The task: find the strain along [100] under uniaxial stress at which TiAg (P4/nmm) has a Fermi velocity of 3.94 ×10⁵ m/s, to within 0.04 ×10⁵ m/s. We compute with PBEsol in VASP. The set of possible settings consists of -1.5, -0.75, 0, +0.75 and +1.5 % and nothing in between.

The first run, at +0.75 %, gives 4.11 ×10⁵ m/s. That is too high, and one run does not show which way to go, so we try +1.5 %. It gives 4.26 ×10⁵ m/s. A linear estimate puts the target at about -0.10 %. The closest available setting is 0 %, which yields 3.93 ×10⁵ m/s. We accept this result, since it falls within the tolerance around the target 3.94 ×10⁵ m/s. The search ends after three runs.